## Adjustment of the biaxial strain in the (001) plane for a chosen volume per atom of TiSiO4 (Cmmm)

Calculations with SevenNet 0.13.0 at the SevenNet-0 level were used to find the biaxial strain in the (001) plane for which the volume per atom of TiSiO4 (Cmmm) lies within 0.020 Å³ of 9.524 Å³. I could run the calculations only at the following settings: -0.8, 0, +0.8 and +1.6 %.

At 0 %, the first calculation yielded 9.324 Å³.

It is known that stretching a crystal usually gives it more volume. Because the current value was too low, this pointed to +0.8 % as the next setting, and the run there gave 9.427 Å³.

From a straight line through the previous two runs, I estimated about +1.55 %. The nearest setting available was +1.6 %, where the value came out as 9.533 Å³.

I reached the target after three runs: +1.6 % gives 9.533 Å³.